This section seeks the strain along [010] under uniaxial stress that brings the transverse strain of ScTaO4 (Cmmm) to 0.139 % within 0.020 %, using a series of PBEsol calculations in VASP. The set of settings at which calculations were possible is limited to -2, -1, +1 and +2 %.

At −2 %, the initial run yields 0.272 %.

At this stage the result is too high. It is known that a crystal that is stretched in one direction usually shrinks across it, and the search therefore moves to −1 %. This setting gives 0.131 %.

The target is thus reached within the tolerance, and the search ends here.